Which of 12 crystals that contain aluminium has a shear modulus of 68.9 GPa? A deviation of up to 4.0 GPa is accepted. The shear modulus is computed with PBEsol in VASP, for one crystal after another.

Earlier calculations give the formation energy for every candidate. They are listed below.

| candidate | formation energy (eV/atom) |
|---|---|
| Li2AlPd (F-43m) | -0.510 |
| ScAl2BiO6 (R3) | -2.747 |
| Na2AlIn (F-43m) | -0.001 |
| AlN (R3m) | -1.506 |
| SrMg2AlIn (I4mm) | -0.218 |
| BaAlGeH (P3m1) | -0.576 |
| AlInCu2O4 (R-3m) | -1.572 |
| Al2GaInSb3As (Pm) | -0.131 |
| Al3Ga3Sb2As3P (Cm) | -0.288 |
| Sc3Al3InN7 (I4mm) | -1.347 |
| LiAlSi (P4/nmm) | -0.152 |
| AlIn3N4 (P3m1) | -0.317 |

Earlier results cover crystals that contain aluminium. They show that a higher formation energy mostly comes with a lower shear modulus. The workflow uses this to pick candidates.

LiAlSi is calculated first. It gives 22.5 GPa.

This result is too low. The next candidate therefore has a lower formation energy. It is BaAlGeH, with a formation energy of -0.576 eV/atom. Its result is 40.1 GPa.

Fitting a straight line to the last two results gives a formation energy of about -1.270 eV/atom. Of the candidates left, Sc3Al3InN7 is closest, with -1.347 eV/atom. It yields 152.5 GPa.

The interval for the wanted formation energy is now bounded by -1.347 eV/atom and -0.576 eV/atom. This interval follows from the results so far and the search rule. No untried candidate lies inside it, so the search ends here. In total, three runs were made. The nearest value came from BaAlGeH, at 40.1 GPa.